Among 10 crystals that contain chromium, we seek a formation energy of -1.21 eV/atom, allowing a deviation of 0.08 eV/atom. Calculations with LDA in SIESTA proceed one candidate at a time. The following table gives, for every candidate, the mean nearest-neighbour distance known from earlier calculations.

| candidate | mean nearest-neighbour distance (Å) |
|---|---|
| Cr2In (I4/mmm) | 2.494 |
| CrSbO3 (R3c) | 1.994 |
| CrAgP2Se6 (C2) | 2.316 |
| Cr2SiGeTe6 (R3) | 2.554 |
| NbCrSe4 (Cmmm) | 2.456 |
| Cr2Cu6BrClO8 (P4mm) | 1.901 |
| Cr2Al (I4/mmm) | 2.415 |
| CrGeTe2 (Pnnm) | 2.827 |
| CrW2MoO12 (P4) | 1.775 |
| CrSb2 (Pnnm) | 2.642 |

Earlier results for crystals that contain chromium show that those with a larger mean nearest-neighbour distance mostly have a higher formation energy. This guides the choice of candidates.

The search starts with CrGeTe2. Its formation energy is 0.14 eV/atom.

The value lies above the target. We therefore choose CrAgP2Se6, with a smaller mean nearest-neighbour distance of 2.316 Å, and obtain -0.16 eV/atom.

We are above the target and move to Cr2Cu6BrClO8, whose mean nearest-neighbour distance of 1.901 Å is smaller. This gives -1.21 eV/atom.

This crystal matches the target -1.21 eV/atom and ends the search after three runs.